# Search over strain along [001] under uniaxial stress for a chosen band gap of AlIn2SbAs2 (Imm2)

The target was a band gap of 1.19 eV for AlIn2SbAs2 (Imm2), within 0.01 eV, reached by varying the strain along [001] under uniaxial stress. The calculations used TASK in GPAW. All structures were taken from prior relaxations with LDA. Runs were possible only at -2, -1, 0, +1 and +2 %.

A first calculation at +2 % returned 1.08 eV. An initial value below the target, obtained at the limit of the range, left settings on only one side to try. Next was +1 %: 1.14 eV. A straight line through the two latest runs gave about +0.2 % for the target, so the next run was at 0 %, the closest available. It gave 1.19 eV. That met the target of 1.19 eV within the tolerance, which closed the search.